Pressure and the density of TaAl3 (I4/mmm): locating a target value

The task is to find the pressure at which TaAl3 (I4/mmm) has a density of 7.11 g/cm³. A deviation of 0.02 g/cm³ is allowed. Each run is a calculation with PBEsol, done in the unnamed plane-wave code. The runs can be done at 0, 3, 6 and 9 GPa. No other settings are possible.

The first run is at 0 GPa. It gives 6.98 g/cm³. The value so far is too low. We know that pressure raises the density. So the next setting is 6 GPa, on the side this points to. It gives 7.26 g/cm³. Fit a straight line to the last two points. The target falls at about 2.8 GPa. So the next run is at 3 GPa. It gives 7.12 g/cm³. This meets the target of 7.11 g/cm³ within the tolerance. The search took three runs.